The question is at which pressure the minimum direct gap of Bi2S2O (P4/nmm) reaches 0.71 eV, to within 0.01 eV. We answer it by calculation with LDA in SIESTA 5.4.2. The crystal structures were relaxed beforehand with HSE06+D3. The calculations are limited to a fixed set of settings, namely 0, 2, 4 and 8 GPa, and no values in between are available.

The first run, at 0 GPa, gives 0.81 eV. With the first run at one end of the range and its value too high, there is only one direction left to search. 2 GPa comes next and yields 0.77 eV. A straight line through the last two runs reaches the target at about 5.0 GPa. The nearest available setting is 4 GPa, and it gives 0.74 eV. We are closer, though not yet there. Continuing to 8 GPa, we find 0.71 eV. With this the target of 0.71 eV is reached within the tolerance, and the search ends after four runs.